This workflow searches 15 films with (11-20) faces for one whose maximum atomic spin moment equals 3.013 μB to within 0.100 μB, calculating candidates one after another with PBEsol in GPAW 26.7.0.

Each candidate's density of states near the Fermi level has been calculated before, and the table below summarizes these results.

\begin{tabular}{lrrr}
\hline
candidate & crystal structure & film & DOS within 0.2 eV of the Fermi level (states/eV per atom) \\
\hline
MnAsO3(11-20) & R3m & 10.9 Å & 0.2 \\
Cr2SbTe(11-20) & P-6m2 & 4.0 Å & 0.6 \\
FeNi(11-20) & R-3m & 7.4 Å & 1.0 \\
CoCuPt(11-20) & P3m1 & 5.3 Å & 1.0 \\
NiPd(11-20) & R-3m & 5.3 Å & 1.7 \\
Co3Ge2(11-20) & P-6m2 & 7.7 Å & 1.1 \\
Al2Co(11-20) & CdI2 type & 5.5 Å & 0.9 \\
Fe3Ge2(11-20) & P-6m2 & 5.9 Å & 1.0 \\
CoPt(11-20) & R-3m & 5.3 Å & 1.3 \\
CoCu(11-20) & R-3m & 6.2 Å & 1.0 \\
Mn2Co2SiGe(11-20) & P-6m2 & 6.0 Å & 0.9 \\
AlCo(11-20) & WC type & 8.1 Å & 0.8 \\
MnPdTe2(11-20) & P-3m1 & 8.3 Å & 0.5 \\
MnCdSeS(11-20) & R3m & 7.6 Å & 0.2 \\
AlCoRh(11-20) & P3m1 & 6.7 Å & 1.1 \\
\hline
\end{tabular}

Since, among films with (11-20) faces, the maximum atomic spin moment has mostly been smaller where the density of states near the Fermi level is higher, the workflow takes this into account when choosing the next candidate. The search starts with FeNi(11-20), and the calculation gives 2.849 μB. With the last result too low, Al2Co(11-20) is chosen next for its lower density of states near the Fermi level of 0.9 states/eV per atom. Its calculation gives 0.999 μB. Contrary to the rule of thumb, Al2Co(11-20) lands further from the target, so the density of states near the Fermi level cannot be the only factor. The search goes on. Since the result lies below the target, a crystal with a lower density of states near the Fermi level is taken next: MnAsO3(11-20), at 0.2 states/eV per atom, which gives 3.653 μB. From the last two points, a linear estimate suggests a density of states near the Fermi level of roughly 0.4 states/eV per atom. The candidate nearest to this is MnPdTe2(11-20), with 0.5 states/eV per atom, and its result is 3.440 μB. With the last result too high, Cr2SbTe(11-20) is chosen next for its higher density of states near the Fermi level of 0.6 states/eV per atom. Its calculation gives 2.985 μB. This crystal is therefore the one the search was looking for, and the search ends after five runs.